# Matching a wanted band gap among crystals of three elements

We look among 13 crystals of three elements for a band gap of 1.743 eV, within 0.100 eV. The band gap is computed for a single candidate at a time, using LDA in VASP 6.6.1. The crystal structures were relaxed beforehand with a different method, HSE06. One property is known from the start: the mean atomic mass. The table lists it for every candidate.

```
candidate         mean atomic mass (u)
SnSiO4 (F-43m)                   35.13
Bi2SeO2 (I4/mmm)                105.79
Ba2Sn3O8 (C2/m)                  58.37
ZnSiAs2 (I-42d)                  60.83
BaSrO4 (Cmmm)                    48.16
BiVO4 (I4_1/amd)                 53.99
Ag2MoO4 (spinel)                 53.67
MgSn2S3 (Immm)                   59.65
Mg2GeO4 (I-42d)                  26.46
SrBi2O6 (P-31m)                  66.84
SrNb6O16 (Amm2)                  39.18
ZnCd5Se6 (C2)                    91.77
Ca2Ge3O8 (C2/m)                  32.77
```

For crystals of three elements, earlier results point one way. When the mean atomic mass is higher, the band gap is mostly smaller. That helps decide which candidate to try.

1. ZnSiAs2 comes first. It gives 0.983 eV.
2. That is too low. So the next crystal should have a lower mean atomic mass. We pick BaSrO4, with 48.16 u. It gives 2.266 eV.
3. Draw a straight line through the last two points. It reaches the target at a mean atomic mass of roughly 53.32 u. Ag2MoO4, at 53.67 u, is the closest match left. It gives 1.818 eV.

That matches the target of 1.743 eV. The search ends here, after three runs.